Which strain along [0001] under uniaxial stress gives Si3GeO8 (P3) a mean nearest-neighbour distance of 1.6269 Å within 0.0006 Å? Calculations with PBEsol in VASP 6.6.1 answer this. Calculations are available only at -1.6, -0.8, 0, +0.8 and +1.6 %.

Starting from −1.6 % gives 1.6199 Å.
The current value is too low. It is known that stretching a crystal usually moves its atoms apart. Accordingly, 0 % comes next and yields 1.6257 Å.
The last step helped but fell short. The run at +1.6 %, further along, gives 1.6319 Å.
The target lies between the results at 0 % and +1.6 %, so the next run is at +0.8 %, between them. It gives 1.6288 Å.
Neither 0 % nor +0.8 % gives a result within the tolerance, although the target of 1.6269 Å lies between them and no setting exists in between. The best is 0 %, with 1.6257 Å. A straight line through both results meets the target at roughly +0.31 %.